**Matching the band gap to a target across crystals of space group I-4 that contain tellurium**

The goal is a band gap of 2.01 eV, to within 0.05 eV, among 11 crystals of space group I-4 that contain tellurium. Candidates are calculated one after another with GLLB-SC in GPAW 26.7.0. Relaxation of the structures had been done earlier, with PBEsol.

The mean atomic mass of each candidate is already known:

```
candidate	mean atomic mass (u)
ZnGa2Te4	102.2
Al2HgTe4	109.3
CdHgSnTe4	134.6
ZnCdSiTe4	102.3
AlInCdTe4	109.2
LiIn2CuTe4	101.3
Mg5Te4Se	71.1
Al2CdTe4	96.7
AlGaCdTe4	102.8
Zn5Te4Se	91.6
MgZnCd2Te4	103.1
```

Guide for the choice: in earlier results for crystals of space group I-4 that contain tellurium, the band gap was mostly smaller where the mean atomic mass was higher.

The first candidate is Al2HgTe4, with a band gap of 1.91 eV. The result is below the target. We move to a lower mean atomic mass and take AlInCdTe4 (109.2 u), which gives 2.02 eV. It meets the target 2.01 eV, and the search ends with this crystal.